For Ta2Co9W (R3m), the biaxial strain in the (10-10) plane is sought at which the volume per atom equals 12.333 Å³, with a tolerance of 0.010 Å³. The values are obtained from calculations with EAM in LAMMPS. For this purpose, computations are limited to the values 0, +0.5, +1 and +1.5 %.

The starting point is 0 %, which gives 12.223 Å³. It is known that stretching a crystal usually gives it more volume. As the value at this stage is too low, the search proceeds to +1 %, which gives 12.307 Å³. Drawing a straight line through the two most recent runs gives an estimate of about +1.31 %. Of the available settings, +1.5 % lies nearest, and the run there gives 12.355 Å³. Between the neighbouring settings +1 % and +1.5 % the computed value passes through the target of 12.333 Å³, but neither calculation comes within the tolerance. The best available result is that of +1.5 %, at 12.355 Å³, while a linear estimate between the two places the target near +1.27 %.